# Finding the strain along [001] under uniaxial stress that gives PtS (P4_2/mmc) a chosen band gap

We want the band gap of PtS (P4_2/mmc) to come to 0.488 eV, within 0.007 eV, and ask which strain along [001] under uniaxial stress achieves this. The answer comes from LDA calculations in SIESTA. Only the settings -2.25, -1.5, -0.75 and 0 % are open to calculation, and no values in between can be tried.

We begin at 0 % and obtain 0.344 eV. An extreme setting was used first, and it produced a value below what we want. The search can only go one way from there. The next run, with −0.75 %, gives 0.395 eV. The last two points, joined by a straight line, reach the target at about −2.12 %. At −2.25 %, the nearest setting, the result is 0.490 eV. The search is finished, since this value is close enough to 0.488 eV. It took three runs.